At which biaxial strain in the (001) plane does the band gap of BeGa2O4 (P2_1/m) reach 2.327 eV, within 0.010 eV? Calculations with PBE+D3(BJ) in VASP should answer this. The crystal structures were relaxed beforehand with PBE. Only a fixed set of settings can be run here: 0, +1.2, +2.4 and +3.6 %.

We start at +2.4 % and get 2.434 eV. The value is above the target. To see which way the setting acts, we try +3.6 % and get 2.329 eV. This meets the target, and we stop.